# Identification of a crystal with a given Young's modulus among crystals of four elements

Among 12 crystals of four elements, one is sought whose Young's modulus equals 190.1 GPa to within 7.0 GPa. Candidates are calculated in turn with SevenNet-0+D3(BJ), using SevenNet 0.13.0.

For each of the candidates, the formation energy is already known from previous calculations and is shown below.

| candidate | structure | formation energy (eV/atom) |
|---|---|---|
| ScSb3Te3Se3 | R3m | -0.5580 |
| BiSbTe2Se | P2_1/m | -0.2459 |
| ZnBe2Cd3S6 | P1 | -0.8179 |
| Sc2SiGeO7 | Cm | -2.9537 |
| MgZn2Cd3O6 | C2 | -1.4461 |
| CdHgTeS | P3m1 | -0.2821 |
| Al2Ga2Sb3As | Cm | -0.1539 |
| MgZnCd4O6 | C2 | -1.3823 |
| AlGa4InAs6 | Cm | -0.3057 |
| Sc3AlIn2N6 | C2/m | -1.1966 |
| ZnGa2SiAs4 | I-42m | -0.2309 |
| Y2TaNbO8 | P-1 | -3.1737 |

Earlier results for crystals of four elements show that those with a higher formation energy mostly have a lower Young's modulus. This guides the choice of candidates.

The first calculation concerns Sc2SiGeO7, and the result is 149.0 GPa.

This is too low, so a crystal with a lower formation energy is taken next: Y2TaNbO8, whose formation energy is -3.1737 eV/atom. It gives 194.9 GPa.

This crystal therefore meets the requirement, and the search ends.